Thickness of a film with (0001) faces as a route to a target minimum direct gap in In2O3 (R-3c)

The question here is the thickness of a film with (0001) faces at which In2O3 (R-3c) attains a minimum direct gap of 1.225 eV, within 0.020 eV, and it is answered by calculations with PBEsol in VASP 6.6.1. Runs could be performed at 7.3, 9.7, 12.1 and 14.6 Å and at no other settings.

To begin with, a run at 12.1 Å gives 1.285 eV.
The value exceeds the target, and with only one run the direction is unknown. A second run at 14.6 Å gives 1.228 eV.
Since this is within the tolerance of the target value, the search was complete after two runs.